We want a crystal among 12 crystals of space group P3m1 that contain selenium whose band gap is 0.6 eV to within 0.1 eV. Each candidate is calculated separately with PBE+D3 in SIESTA. Earlier calculations give the volume per atom of each candidate:

| candidate | volume per atom (Å³) |
|---|---|
| MgHgSe2 | 27.6 |
| Hg4TeSeS2 | 29.6 |
| In4TeSeS2 | 30.1 |
| ZnCdSe2 | 25.4 |
| Ga4TeSeS2 | 25.1 |
| Cd5HgSe4S2 | 27.1 |
| MgZn3Se2S2 | 21.8 |
| NaPTeSe | 31.7 |
| Ga4Se3S | 24.7 |
| Hg8Te2Se3S3 | 29.6 |
| In4TeSe2S | 30.9 |
| HgPbSe2 | 33.9 |

The choice follows a trend from earlier results for crystals of space group P3m1 that contain selenium: where the volume per atom is larger, the band gap is mostly smaller.

1. The first candidate is ZnCdSe2, with a band gap of 0.9 eV.
2. Since the value exceeds the target, we pick MgHgSe2, with a larger volume per atom of 27.6 Å³. Its result is 0.6 eV.

This crystal is the match, and the search concludes.